The task in this entry is to find the strain along [100] under uniaxial stress at which the volume per atom of Mn2Ni3Pt3 (P4mm) comes to 12.822 Å³, with a tolerance of 0.005 Å³. I use PBEsol in the unnamed plane-wave code. For this question I am restricted to runs at 0, +1, +2 and +3 %.

Beginning with 0 %, I get 12.754 Å³. I next try +1 %, because the current value is too low and stretching a crystal usually gives it more volume. The run gives 12.785 Å³. From the last two runs, a straight line points to about +2.2 %. At +2 %, the nearest available setting, the result is 12.819 Å³. With this value inside the tolerance, the search is complete after three runs.